**Finding the strain along [1-100] under uniaxial stress at which ZnSnN2 (P-6m2) reaches a given volume per atom**

For ZnSnN2 (P-6m2), a volume per atom of 12.86 Å³ is wanted, with a tolerance of 0.01 Å³. The strain along [1-100] under uniaxial stress is changed from run to run, and the volume per atom is calculated each time with PET-MAD-S 1.6 in UPET. The choice of settings is limited, since a run can be set up only at -1, 0, +1 and +2 %.

First, the calculation is run at 0 %, giving 12.78 Å³. The result obtained so far is too low. This can be corrected by using the fact that stretching a crystal usually gives it more volume. On that basis +1 % is chosen, giving 12.82 Å³. The next setting is found with a straight line through the last two runs, which meets the target at about +2.0 %. At +2 %, the nearest setting available, a value of 12.86 Å³ is obtained. With 12.86 Å³ at +2 %, the target of 12.86 Å³ is met, after three runs in total.

The table below summarises the runs described above, listed in the order in which they were performed.

```
strain (%),volume per atom (Å³)
0,12.78
1,12.82
2,12.86
```